Target: a density of 4.92 g/cm³ for SiGe5N8 (Pm), within 0.01 g/cm³. Variable: biaxial strain in the (001) plane. Method: r2SCAN in VASP 6.6.1. Runs are available only at -0.8, 0, +0.8 and +1.6 %.

First run, at -0.8 %: 5.02 g/cm³. Current result: too high. Because stretching a crystal usually lowers its density, the search moves to +0.8 %. Result: 4.92 g/cm³. The target is 4.92 g/cm³, and this result is within tolerance. The search ends after two runs.